## The pressure at which Fe2CoNi3Pt2 (Pmmm) attains a specified lattice parameter b

For Fe2CoNi3Pt2 (Pmmm), the question is which pressure yields a lattice parameter b of 3.6462 Å, within 0.0030 Å. The answer is sought through PBEsol calculations performed with VASP. Results can be obtained at 0, 4, 8 and 16 GPa. Intermediate or additional settings are not available.

The run at 8 GPa returns 3.6278 Å. At this stage the result is too low. It is known that pressure usually shortens the lattice parameters. The search therefore moves to 0 GPa, where the value is 3.6647 Å. The straight line through the previous two results meets the target at about 4.0 GPa. Taking the nearest available setting, 4 GPa, the value obtained is 3.6456 Å. The value is sufficiently close to the target of 3.6462 Å, and the search is complete after three runs.